## Screening crystals of space group C2 that contain oxygen by formation energy

Which of 8 crystals of space group C2 that contain oxygen has a formation energy of -1.9062 eV/atom, to within 0.0600 eV/atom? We calculate the formation energy one candidate at a time with PBE+D3(BJ) in CP2K.

Earlier calculations give the volume per atom for every candidate, as listed here.

| candidate | volume per atom (Å³) |
|---|---|
| SiGeSn2O8 | 15.473 |
| Bi4Se3O3 | 22.659 |
| SiO2 | 17.024 |
| K2SnPbO3 | 21.343 |
| Bi4S3O3 | 20.779 |
| SnSiO4 | 17.272 |
| Bi4Te3O3 | 25.743 |
| SiGeO4 | 15.319 |

In earlier results for crystals of space group C2 that contain oxygen, a larger volume per atom usually came with a higher formation energy. The search makes use of this.

1. Our first choice is K2SnPbO3, with a result of -1.3676 eV/atom.
2. Since the value is too high, we move to SnSiO4, which has a smaller volume per atom (17.272 Å³). The result is -1.8994 eV/atom.

So this is the crystal that matches the target of -1.9062 eV/atom, and the search ends.